Which of 9 crystals that contain magnesium has a band gap of 0.339 eV, within 0.070 eV? To find out, we calculate the band gap with LDA in SIESTA, one candidate at a time. The structures themselves come from an earlier relaxation with r2SCAN, not from the method used for the properties. The mean atomic mass is already known for every candidate and is listed in the table below.

<table>
<tr><th>candidate</th><th>structure</th><th>mean atomic mass (u)</th></tr>
<tr><td>Sr2CaMgCu4P4</td><td>C2/m</td><td>51.5</td></tr>
<tr><td>MgZn2</td><td>P6_3/mmc</td><td>51.7</td></tr>
<tr><td>MgBi2O6</td><td>P-42_1m</td><td>59.8</td></tr>
<tr><td>Mg2GeSnO4</td><td>Cm</td><td>38.0</td></tr>
<tr><td>Ba3MgNb2O9</td><td>P-3m1</td><td>51.1</td></tr>
<tr><td>MgZn3O4</td><td>Pmmm</td><td>35.6</td></tr>
<tr><td>MgCdSi2As2P2</td><td>P-4</td><td>50.6</td></tr>
<tr><td>MgCdSi2As2P2</td><td>C2</td><td>50.6</td></tr>
<tr><td>MgCd3O4</td><td>Amm2</td><td>53.2</td></tr>
</table>

Among crystals that contain magnesium, earlier results show that the band gap is mostly smaller when the mean atomic mass is higher. This guided which candidate we tried.

We begin the search with MgBi2O6 and obtain a band gap of 0.000 eV. That is too low. The next candidate should have a lower mean atomic mass, so we choose MgCd3O4, with 53.2 u, and obtain 0.304 eV. This is the crystal we were looking for, so the search ends here after two runs.